I search for the strain along [100] under uniaxial stress at which the volume per atom of Ga6AsP5 (P-4m2) comes to 20.37 Å³, accepting a deviation of 0.01 Å³. Each run is a PBEsol calculation in VASP 6.6.1. I can only carry out calculations at -1, -0.5, 0, +0.5 and +1 % and at no other setting.

Starting at 0 %, I get 20.49 Å³. With the value too high, I use the fact that stretching a crystal usually gives it more volume and pick -1 % next. This gives 20.37 Å³. With this I have met the target of 20.37 Å³ after two runs.